# Search over pressure for the target volume per atom of KLaHfTiO6 (F-43m)

This search looks for the pressure at which the volume per atom of KLaHfTiO6 (F-43m) comes to 12.74 Å³, within 0.02 Å³, using r2SCAN in GPAW. Our setup supports runs at 0, 2, 4, 6 and 8 GPa only.

We start at 0 GPa and obtain 12.87 Å³. The value so far is too high. Since pressure lowers the volume per atom, the search moves to 4 GPa, which gives 12.61 Å³.

From a linear estimate on the last two points, the target lies at about 2.0 GPa. The run at the nearest setting, 2 GPa, gives 12.74 Å³. With the result inside the tolerance around the target of 12.74 Å³, the search finishes after three runs.